# Finding the share of Bi replaced by Sb that gives MgBi2O6 (P4_2/mnm) a set band gap

At which share of Bi replaced by Sb does the band gap of MgBi2O6 (P4_2/mnm) reach 0.6 eV, within 0.1 eV? LDA calculations in VASP 6.6.1 answer this. Before the property calculations, each structure was relaxed with r2SCAN. No setting other than 25, 50, 75 and 100 % can be run.

At 50 %, the first result is 0.2 eV.
The value is too low, and with only one run the direction is open, so a second run is made at 75 %. Result: 0.6 eV.
That meets the target 0.6 eV within the tolerance. Search complete after two runs.